### Search over pressure for a given elastic constant C33 of Mg (hcp)

For Mg (hcp), the elastic constant C33 depends on the pressure. Runs with PBEsol in Quantum ESPRESSO 7.5 find the pressure that gives 83.05 GPa, within 0.70 GPa. Calculations can be done at 0, 0.5, 1 and 2 GPa and at no other setting.

The first run, at 0 GPa, gives 69.36 GPa.

The value from the first run is too low. That run used an extreme setting, so only one direction is left. We take 0.5 GPa next. The result is 72.96 GPa.

Drawing a straight line through the last two results points to about 1.90 GPa. The next run is at 2 GPa, the nearest possible. It gives 83.49 GPa.

This is within the tolerance. The search ends.